The aim is a minimum direct gap of 0.419 eV for Sr3SiS (P3m1), with a tolerance of 0.009 eV. The required pressure is located by a series of PBEsol calculations in VASP. The settings considered here are restricted to 0, 1, 2 and 4 GPa.

A first calculation at 0 GPa gives 0.593 eV. Since the result at the outermost setting already exceeded the target, only settings on one side were left. The calculation was then repeated with 1 GPa, which gave 0.506 eV.

A linear estimate from the last two runs places the target near 2.0 GPa. The closest setting available is 2 GPa, and it yields 0.465 eV. A straight line through the last two runs reaches the target at about 3.1 GPa. The nearest available setting, 4 GPa, gives 0.421 eV. The result is therefore sufficiently close to the target of 0.419 eV, and no further runs were needed.